Aim: find the thickness of a film with (001) faces at which the ionisation energy of YN (rock salt) reaches 3.246 eV, within 0.020 eV. Calculations with PBEsol in GPAW answer this. Runs are possible only at 4.9, 7.3, 9.7 and 12.1 Å.

The search starts at 9.7 Å. The result is 3.217 eV. Below the target. One point gives no direction. Second run at 4.9 Å: 2.945 eV. The value moved away from the target. So the next run goes the other way, to 12.1 Å. It gives 3.258 eV. This matches 3.246 eV within the tolerance. The search stops after three runs.